Which pressure brings the volume per atom of Ba2NbInO6 (P4/mmm) to 14.70 Å³, give or take 0.06 Å³? The answer comes from PET-OMat-S calculations in UPET. The data set covers 0, 3, 6 and 12 GPa and no intermediate settings.

The first run, at 0 GPa, gives 15.02 Å³. The value so far is too high. Since pressure lowers the volume per atom, the next run uses 6 GPa, which gives 14.40 Å³. A straight line through the last two runs reaches the target at about 3.1 GPa. The nearest available setting is 3 GPa, which gives 14.69 Å³. With the target of 14.70 Å³ met within the tolerance, the search ends.

In the order in which they were made, the runs described above are as follows.

```
pressure (GPa),volume per atom (Å³)
0,15.02
6,14.40
3,14.69
```